**Searching films that contain aluminium for a given ionisation energy**

The question addressed here is which of 10 films that contain aluminium reaches an ionisation energy of 5.4 eV, allowing a deviation of 0.1 eV. Candidates were calculated singly with PBEsol in Quantum ESPRESSO 7.5. The table below gives, for each candidate, the band gap obtained in earlier calculations.

```
candidate,crystal structure,film,band gap (eV)
Al3GaInP5(11-20),R3m,7.8 Å,1.252
Y2ScAlO6(11-20),P-6m2,3.5 Å,3.613
Sc3AlInN5(010),Cm,6.7 Å,1.588
Al2Ga3Sb5(11-20),R3m,4.3 Å,1.117
Al2GaInP4(11-20),P3m1,7.8 Å,1.783
GaAlN2(010),Pmc2_1,16.3 Å,2.365
AlTlAsP(11-20),P3m1,8.2 Å,1.155
Al2Ga2InSb5(11-20),R3m,4.4 Å,1.152
Al3As2P(11-20),P3m1,5.9 Å,0.261
Al4GaP5(100),Imm2,3.9 Å,2.123
```

For films that contain aluminium, earlier results indicate that the ionisation energy is mostly higher where the band gap is larger. The choice of candidates follows this tendency. For Al2GaInP4(11-20), the first candidate, the calculated ionisation energy is 5.6 eV. As the result exceeds the target, the search moves to a smaller band gap. The next candidate, Al3GaInP5(11-20) (1.252 eV), yields 5.6 eV. To lower the result, a candidate with a smaller band gap is needed. Al2Ga2InSb5(11-20), at 1.152 eV, gives 5.0 eV. The next candidate is AlTlAsP(11-20), selected for its larger band gap of 1.155 eV, since the previous value was too low. Its result is 5.3 eV. The result falls within the tolerance, so this crystal is the one that was looked for, and the search ends after four runs.